The search covers 8 crystals that contain aluminium and seeks an effective hole mass of 0.22 mₑ, within 0.05 mₑ, using PBEsol in VASP 6.6.1 for one candidate after another.

Earlier calculations provide the band gap of every candidate. The table shows these values.

| candidate | band gap (eV) |
|---|---|
| MgHfAl2O6 (I-42m) | 2.94 |
| Al4GaSb5 (R3m) | 0.61 |
| TaNbAl2O8 (Cmmm) | 1.57 |
| YAlO3 (P3m1) | 2.85 |
| Mg2AlTlBr8 (Cmmm) | 0.97 |
| AlGaS3 (R32) | 1.34 |
| ZnAl2GeO6 (I4/m) | 0.99 |
| Y3AlGaN5 (Cm) | 0.90 |

For crystals that contain aluminium, earlier results link a larger band gap to a larger effective hole mass in most cases. The choice of the next candidate follows this trend.

Starting with ZnAl2GeO6, the search obtains 1.46 mₑ. The result exceeds the target. The search moves to a smaller band gap and takes Al4GaSb5 (0.61 eV), which gives 0.13 mₑ. A straight line through the last two results puts the target at a band gap of about 0.64 eV. Among the remaining candidates, Y3AlGaN5 comes nearest (0.90 eV) and gives 0.50 mₑ. After three runs, the search stops with no crystal found. The results and the guiding rule give the wanted crystal a band gap between 0.61 eV and 0.90 eV, yet none of the untried candidates lies there. Al4GaSb5 comes closest, with 0.13 mₑ.